Question: at which share of Mg replaced by Cd does the mean nearest-neighbour distance of Mg3Zn5O8 (Pm) reach 1.991 Å, within 0.001 Å? Answered by calculations with AM05 in SIESTA 5.4.2. Only the settings 0, 33.3, 66.7 and 100 % are available for calculation.

Starting at 0 %: 1.976 Å.

Since the first run already sat at an end of the range and came out too low, every remaining candidate lies on one side of it. Next: 66.7 %. Result: 1.991 Å. The target is 1.991 Å, and this result is within the tolerance. Total: two runs.